**Finding the share of Ti replaced by Hf that gives TiO2 (P4_2/mnm) a wanted band gap**

At which share of Ti replaced by Hf does the band gap of TiO2 (P4_2/mnm) reach 3.967 eV, within 0.100 eV? We answer this with PBEsol calculations in ABINIT. Keep in mind that runs can be done at 0, 25, 50, 75 and 100 % and nowhere in between.

The search begins at 75 %, which gives 2.664 eV. The result lies below the target. A second run at 50 % shows which way to go: it gives 2.436 eV. That step went the wrong way, so we try 100 %, on the other side. It gives 3.955 eV. This is within the tolerance, so the search stops here.

The runs described above appear below in the same order as they were made.

| share replaced (%) | band gap (eV) |
|---|---|
| 75 | 2.664 |
| 50 | 2.436 |
| 100 | 3.955 |